For Ga3AsPN (Cm) we set out to find the biaxial strain in the (001) plane at which its in-plane stress reaches -3.78 GPa, within 0.30 GPa, by calculation with PBEsol in VASP. The calculations could only be carried out at -2, -1, +1 and +2 %, so the answer has to be read from these settings.

A first run at +1 % yielded 1.70 GPa. The value obtained so far was too high, and since more stretching needs more tensile stress, the search moved to -2 %, which gave -3.68 GPa. This lies within the tolerance, so the search ended here after two runs.